The question here is which pressure gives NiPdSi2 (P2_1) a lattice parameter b of 4.81 Å, to within 0.01 Å. Calculations with PET-OMat-S, run in UPET 0.3.1, are used to answer it. We can perform runs at 0, 4, 8 and 12 GPa, but at no other settings.

A first calculation at 0 GPa returns 4.87 Å. Because pressure usually shortens the lattice parameters, a result that is too high tells us which side to search next. The protocol takes 4 GPa and obtains 4.81 Å. That is within the tolerance, and no further run is needed.